We want to find the shear strain between [110] and [001] at which SiC (zinc blende) attains a band gap of 2.33 eV, to within 0.01 eV. This is done with a series of calculations using HSE06 in PySCF. It should be kept in mind that the geometries come from a prior relaxation with r2SCAN. Runs can be made at 0, +0.75, +1.5 and +2.25 %, but not at values in between or beyond these.

A first calculation at 0 % returns 2.36 eV. An extreme setting was used for the first run, and the value it produced is too high. This leaves settings on one side only, and the natural next step is +0.75 %. That run gives 2.33 eV. This lies within the tolerance of the target, so the search ends here.